A search among crystals that contain cadmium for a given Young's modulus: progress report

This search covers 9 crystals that contain cadmium. The aim is a Young's modulus of 112.02 GPa, with a tolerance of 2.00 GPa, and the Young's modulus is computed with PBEsol in Quantum ESPRESSO for one candidate at a time.

We start from the volume per atom of each candidate, which earlier calculations provide:

| candidate | structure | volume per atom (Å³) |
|---|---|---|
| NaCdO2 | P4/mmm | 12.1 |
| Cd4SeS3 | P-43m | 25.6 |
| RbCdBr3 | cubic perovskite | 32.6 |
| ZnBeCdTe3 | P3m1 | 28.0 |
| Cd4Te3Se | P-43m | 32.7 |
| Cd2C | antifluorite | 16.2 |
| MgCdAg2 | Heusler | 17.8 |
| CaCdF4 | Cmmm | 15.5 |
| BeCdSeS | Pmm2 | 20.4 |

A useful guide comes from earlier results for crystals that contain cadmium: where the volume per atom is larger, the Young's modulus is mostly lower.

1. A first run for Cd2C yields 100.08 GPa.
2. Since the value is too low, we picked NaCdO2, which has a smaller volume per atom of 12.1 Å³. The result is 112.78 GPa.

This crystal is the one we were looking for, so the search stops here.